### Finding a suitable band gap among crystals that contain indium

In this example we search 9 crystals that contain indium for one with a band gap of 2.744 eV, within 0.100 eV. Each candidate's band gap is calculated in turn with LDA in FLEUR MaX-R8.1. A separate method, r2SCAN, was used to relax the crystal structures before these calculations were run.

The mean atomic mass is already known for all the candidates. It is listed below.

| candidate | structure | mean atomic mass (u) |
|---|---|---|
| In4Cu3Sn | P4mm | 96.08 |
| InPSe2S2 | C2 | 61.31 |
| YSc2In2N5 | Amm2 | 47.85 |
| LaIn2BiO6 | Pmn2_1 | 67.35 |
| In2CuBiSe2 | I-4m2 | 110.02 |
| Ti4AlInN2 | P-6m2 | 45.16 |
| In2SbAs | I-42d | 106.58 |
| ScInO3 | C2/m | 41.55 |
| Y2ScInN4 | I-4m2 | 49.20 |

Earlier results for crystals that contain indium show that those with a higher mean atomic mass mostly have a smaller band gap. We use this to guide our choice.

First, Ti4AlInN2: the calculation gives 0.000 eV.

That falls short of the target, so we choose a candidate with a lower mean atomic mass, namely ScInO3 at 41.55 u. The calculation gives 2.803 eV.

The answer is ScInO3, with 2.803 eV. It took two runs to get there.